In this example, the question is which of 12 crystals of two elements has a band gap of 3.017 eV, within 0.100 eV. We calculate the band gap for one candidate at a time, using HSE06 in VASP. The structures used here were relaxed beforehand with a different method, r2SCAN+rVV10.

As a starting point, the known mean atomic mass of every candidate is listed in the table below.

| candidate | mean atomic mass (u) |
|---|---|
| PbS (P4/nmm) | 119.6 |
| MoTe2 (P-6m2) | 117.0 |
| GaS (R-3m) | 50.9 |
| NiO (rock salt) | 37.3 |
| SiS2 (CdI2 type) | 30.7 |
| GeH4 (P2_12_12_1) | 15.3 |
| WS2 (Pa-3) | 82.7 |
| SnS (zinc blende) | 75.4 |
| SiC (P6_3/mmc) | 20.0 |
| GeO (P4/nmm) | 44.3 |
| SnS2 (P6_3mc) | 60.9 |
| MgS (Cmcm) | 28.2 |

For crystals of two elements, earlier results show a common pattern: when the mean atomic mass is higher, the band gap is mostly smaller. Let's use that to pick candidates. Starting with MoTe2, the calculation yields 1.299 eV. This is too low, so a crystal with a lower mean atomic mass is taken next: WS2, with 82.7 u. It gives 0.000 eV. Contrary to expectation, WS2 moved the result away from the target. The mean atomic mass alone does not decide the outcome, and the search goes on. Because the result is too low, we choose MgS, whose mean atomic mass of 28.2 u is lower. Its result is 3.895 eV. Using a straight line through the two latest results, the estimate is a mean atomic mass of about 40.5 u. Of the candidates left, NiO (37.3 u) is closest, and its result is 2.999 eV. That value is close enough to the target of 3.017 eV, and this crystal is the one the search was after. It took four runs.